To find the biaxial strain in its plane at which InSiTe3 (single layer) has a mean nearest-neighbour distance of 2.5739 Å (within 0.0020 Å), I ran PET-OMat-S calculations in UPET 0.3.1. The set of possible settings is fixed: -3, -1.5, 0, +1.5 and +3 %.

The first run is at 0 % and gives 2.5948 Å.

So far the value is too high. The next setting follows from the fact that stretching a crystal usually moves its atoms apart, which points to −3 %. Its result is 2.5743 Å. That meets the target within the tolerance, and the search ends there.